The question considered here is which pressure brings the mean nearest-neighbour distance of CaTi2PbO6 (P4/mmm) to 2.065 Å, to within 0.001 Å. It is answered by calculations in VASP with LDA. Runs were possible at 0, 2, 4 and 8 GPa only, and the discussion below is confined to these settings.

A first run is made at 8 GPa, yielding 2.047 Å.

At 2 GPa, the calculation gives 2.065 Å. This setting was selected because the preceding value was too low and because pressure usually brings the atoms closer together. As this value is within the tolerance of the target, the search is concluded, having required two runs in total.